The aim here is to find the strain along [0001] under uniaxial stress that gives Al2AsP (R3m) a volume per atom of 21.85 Å³, within 0.04 Å³. All runs use PBEsol, in VASP 6.6.1. The available runs are limited to -3, -1.5, 0, +1.5 and +3 %.

At -3 %, the first run gives 21.29 Å³.

The result so far is too low. Since stretching a crystal usually gives it more volume, the next setting is 0 %. It gives 21.66 Å³.

By a linear estimate from the last two runs, the target lies at about +1.5 %. The next run is at +1.5 %, the closest setting. It gives 21.84 Å³.

This lies close enough to the target of 21.85 Å³. The search stops after three runs.